One by one, 11 crystals of space group Pmmm are calculated with MACE-MPA-0 in MACE 0.3.16, with the goal of finding a Young's modulus of 136 GPa within 7 GPa.

The mean nearest-neighbour distance of every candidate is already known from earlier calculations and is collected below.

| candidate | mean nearest-neighbour distance (Å) |
|---|---|
| Ti3TaSi4 | 2.5904 |
| Ni5Cu4Pd3Sn4 | 2.6892 |
| ScAlIn2N4 | 2.2176 |
| HfTiNbVO8 | 2.0013 |
| Ti3MoN4 | 2.0967 |
| NbAlCoPt | 2.6232 |
| Mn3Al2Co3N2 | 2.0323 |
| HfTi2VO8 | 1.9761 |
| Al7Cu4Ir | 2.5335 |
| Mn2Fe3Ni7 | 2.5123 |
| Hf3NbN4 | 2.2236 |

For crystals of space group Pmmm, earlier results indicate that the Young's modulus is mostly lower where the mean nearest-neighbour distance is larger. This relation helps in choosing which candidate to try. Starting with Mn2Fe3Ni7, we obtain a Young's modulus of 248 GPa. Being above the target, this result leads us to Ni5Cu4Pd3Sn4, which has a larger mean nearest-neighbour distance of 2.6892 Å. The calculation returns 138 GPa. Since this result falls within the tolerance, this is the crystal that was sought, found after two runs.